The aim is to find the strain along [010] under uniaxial stress at which the uniaxial stress of Fe2CoNi4Pd (C2/m) reaches -2.098 GPa, within 0.200 GPa, using PBE calculations in VASP. At present, the calculations can be carried out at -1.5, -0.75, +0.75 and +1.5 % only.

At +0.75 %, the first result is 1.105 GPa. So far the result is too high. It is known that more stretching needs more tensile stress. Following this, the search moves to -1.5 % and obtains -2.112 GPa. Being within the tolerance, this result concludes the search.